### Screening crystals of space group R-3c for a target net spin moment per atom

Among 10 crystals of space group R-3c, we seek one whose net spin moment per atom equals 0.807 μB within 0.040 μB, evaluating the candidates one after another with r2SCAN in the unnamed code. The mean nearest-neighbour distance of each candidate is known from earlier calculations and is listed in the following table.

| candidate | mean nearest-neighbour distance (Å) |
|---|---|
| GdAl7Au3 | 2.6392 |
| CrBO3 | 1.5007 |
| Gd2O3 | 2.2768 |
| FeBO3 | 1.5091 |
| ScTiO3 | 2.0148 |
| CoCO3 | 1.4485 |
| ScMnO3 | 1.9835 |
| MnCO3 | 1.4662 |
| NiCO3 | 1.4410 |
| LaMnO3 | 2.0762 |

Earlier results for crystals of space group R-3c show that those with a larger mean nearest-neighbour distance mostly have a larger net spin moment per atom, and this guided the choice of candidates.

The first candidate is NiCO3, whose net spin moment per atom comes out as 0.000 μB. To raise the result, we choose a crystal with a larger mean nearest-neighbour distance, ScMnO3 at 1.9835 Å, which gives 0.800 μB. Since this result lies within the tolerance, the crystal is the one sought, and no further candidates were needed.